For 12 crystals that contain titanium, the Young's modulus is calculated with PET-OMat-S in UPET, candidate by candidate, until one reaches 137.0 GPa within 9.0 GPa. Values of the formation energy, known from earlier calculations, are available for every candidate:

```
candidate,formation energy (eV/atom)
TiCoRuW (P4mm),-0.18
TiTaMo2Si4 (Pmm2),-0.32
Ti3IrSi4 (Pm),-0.63
TiAl2Co (R-3m),-0.19
TiCo6Si6 (P6/mmm),-0.57
Ti3AlRu2 (P4/mmm),-0.59
TiPdSi2 (Pmn2_1),-0.52
Ti4CN2 (I4/mmm),-1.36
TiAlCN (P4/mmm),-0.87
Ti2CuMo (Heusler),-0.12
TiNbAl2Pt4 (P4/mmm),-0.81
Hf2Ti2C3N (R-3m),-1.17
```

Earlier results for crystals that contain titanium show that those with a higher formation energy mostly have a lower Young's modulus. The search uses this to choose the next candidate.

The search starts with TiNbAl2Pt4, which gives 164.4 GPa. The result is too high, so the next candidate has a higher formation energy: Ti3IrSi4, with -0.63 eV/atom. It gives 180.1 GPa. For Ti3IrSi4, the result moved the wrong way. The formation energy is therefore not the only factor, and the search continues. To lower the result, the search moves to a higher formation energy, choosing TiCo6Si6 (-0.57 eV/atom). Its result is 321.3 GPa. Contrary to the rule of thumb, TiCo6Si6 lies further from the target, which shows that formation energy alone does not decide. The search goes on. To lower the result, the search moves to a higher formation energy, choosing Ti2CuMo (-0.12 eV/atom). Its result is 145.5 GPa. The value meets the target 137.0 GPa within the tolerance, so this crystal is the result of the search.